The aim is to find the share of Ag replaced by Cu at which the maximum atomic spin moment of CoAg (WC type) reaches 1.37 μB, within 0.02 μB. Calculations with LDA in GPAW 26.7.0 answer this. The calculations are available only at the following settings: 0, 25, 50, 75 and 100 %.

Starting at 75 %, the calculation returns 1.48 μB. Since the value is too high and one run gives no direction, the next run is at 25 %. It yields 1.62 μB.

The result moved away from the target. The search therefore turns to 100 %, on the opposite side, which gives 1.36 μB. The result meets the target of 1.37 μB within the tolerance. No further run is needed, and the search ends after three runs. Between the runs, the value 1.37 μB is crossed at about 97.9 %, according to interpolation.